Which of the sheets that contain iodine reaches the wanted minimum direct gap

The goal is to find, among 12 sheets that contain iodine, one with a minimum direct gap of 1.1 eV ± 0.1 eV. Each candidate is calculated with PBEsol in GPAW. For each candidate, the mean nearest-neighbour distance is already known from previous calculations:

```
candidate	mean nearest-neighbour distance (Å)
ZnGeI4	2.86
CuTe2I	2.54
GeI2	2.98
ZrHfP2I2	2.66
HgGeI4	2.99
PbIBr	3.09
PbI2	3.21
RbI	3.60
SnI2	3.16
CuI	2.58
KI	3.45
CdGeI4	2.98
```

The choice of candidate follows a trend seen in earlier results for sheets that contain iodine: a larger mean nearest-neighbour distance mostly comes with a larger minimum direct gap. The first candidate is CdGeI4, with a minimum direct gap of 2.4 eV. Above the target, so the search turns to a smaller mean nearest-neighbour distance. CuTe2I, at 2.54 Å, yields 1.2 eV. This is the crystal the search was looking for.